Calculations with PBEsol in VASP search 11 crystals of space group Im-3m that contain cobalt for a lattice parameter a of 5.75 Å, within 0.08 Å. One candidate is calculated at a time.

The table lists the candidates with their known mean atomic mass.

| candidate | mean atomic mass (u) |
|---|---|
| Co4SiGe3 | 60 |
| Hf4Co7Ge6 | 92 |
| Co7Ru | 64 |
| Ti4Fe3Co | 52 |
| Al4CoOs3 | 92 |
| CoRu7 | 96 |
| Ga4CoIr3 | 114 |
| Co4Si3Ge | 49 |
| Al5Co3 | 39 |
| Zr4Co7Ge6 | 71 |
| Ti4Co7Ge6 | 61 |

In crystals of space group Im-3m that contain cobalt, the mean atomic mass and the lattice parameter a mostly rise together, as earlier results show. Those with a higher mean atomic mass thus tend to have a larger lattice parameter a. This guided the search.

The first calculation, for Ga4CoIr3, gives 5.98 Å. The value is too high. The search moves to a lower mean atomic mass. CoRu7, with 96 u, gives 5.99 Å. For CoRu7, the value went the wrong way. So the mean atomic mass alone does not decide the result. The search goes on. Being too high, the value points to a lower mean atomic mass. Accordingly, Al4CoOs3 (92 u) is calculated next, giving 5.93 Å. This exceeds the target. Zr4Co7Ge6 is chosen next, since its mean atomic mass of 71 u is lower. The result is 7.78 Å. Contrary to the rule of thumb, Zr4Co7Ge6 gives a result further from the target. The mean atomic mass does not account for everything. The search continues. Since the value is too high, the next candidate should have a lower mean atomic mass. We choose Al5Co3 (39 u), which gives 5.80 Å. This crystal is therefore the one sought.